**Tuning the formation energy of Cd6Te5Se (Cm) by share of Cd replaced by Mg**

For Cd6Te5Se (Cm), the question is which share of Cd replaced by Mg gives a formation energy of -0.378 eV/atom, with a tolerance of 0.020 eV/atom. The runs use MACE-MPA-0+D3(BJ) in MACE. Calculations are available only at 0, 33.3, 50, 83.3 and 100 %.

At 50 %, the first calculation gives -0.626 eV/atom. This is below the target. One run does not show which way to go, so a second run is made at 33.3 %. It gives -0.546 eV/atom. That moved toward the target without reaching it. The next run goes further, to 0 %, and gives -0.389 eV/atom. The result is within the tolerance, and with that the search is complete after three runs.